A target band gap among crystals of space group Pc

Our target is a band gap of 3.1 eV, within 0.1 eV, among 14 crystals of space group Pc. The band gap is calculated one crystal at a time with LAK in VASP. Before these calculations, the crystal structures were relaxed with a different method, PBEsol.

The mean atomic mass is already known for every candidate, as listed below.

<table>
<tr><th>candidate</th><th>mean atomic mass (u)</th></tr>
<tr><td>TaNbP2</td><td>84.0</td></tr>
<tr><td>Si6GeSn4C</td><td>60.7</td></tr>
<tr><td>TaNbN2</td><td>75.5</td></tr>
<tr><td>Mg2SiSnN4</td><td>31.4</td></tr>
<tr><td>Mg2GeSnN4</td><td>37.0</td></tr>
<tr><td>HfTiSe4</td><td>90.4</td></tr>
<tr><td>SnSiO4</td><td>35.1</td></tr>
<tr><td>ZrTiO4</td><td>33.8</td></tr>
<tr><td>TaNbBi2</td><td>173.0</td></tr>
<tr><td>HfVSe4</td><td>90.9</td></tr>
<tr><td>ZrWN2O2</td><td>55.8</td></tr>
<tr><td>ZrVSe4</td><td>76.3</td></tr>
<tr><td>HfWO4</td><td>71.1</td></tr>
<tr><td>HfWN2O2</td><td>70.4</td></tr>
</table>

For crystals of space group Pc, earlier results suggest a simple rule: a higher mean atomic mass mostly means a smaller band gap. We follow it here.

Starting with ZrVSe4, we get 0.0 eV. Since the result is below the target, we pick Mg2SiSnN4, with a lower mean atomic mass of 31.4 u. Result: 3.2 eV. That is within the tolerance, so the search is over.